Which of 8 crystals of space group P4mm comes to a minimum direct gap of 2.432 eV, within 0.050 eV? Calculations with TPSS in Quantum ESPRESSO, made one candidate at a time, answer this. Before these calculations, I relaxed the crystal structures with PBEsol. The mean atomic mass of each candidate is already known and is listed below.

```
candidate   mean atomic mass (u)
WMoO6                       47.0
MgHfS3                      59.8
SrHfS3                      72.5
Ba3ZrTi2O9                  49.5
BaHfS3                      82.4
BaTiO3                      46.6
SrTiO3                      36.7
SrMg2N2                     32.8
```

The choice was guided by earlier results for crystals of space group P4mm, in which a higher mean atomic mass mostly came with a smaller minimum direct gap. A first calculation for MgHfS3 gave 1.451 eV. To bring the value up, I chose SrTiO3, whose mean atomic mass is lower at 36.7 u. Its result was 2.517 eV. This is too high, so I turned to a crystal with a higher mean atomic mass: WMoO6, whose mean atomic mass is 47.0 u. It gave 0.305 eV. With the result too low, a lower mean atomic mass was called for, and BaTiO3 (46.6 u) came next, giving 2.429 eV. Its value matches the target of 2.432 eV within the tolerance, so this is the crystal I was looking for.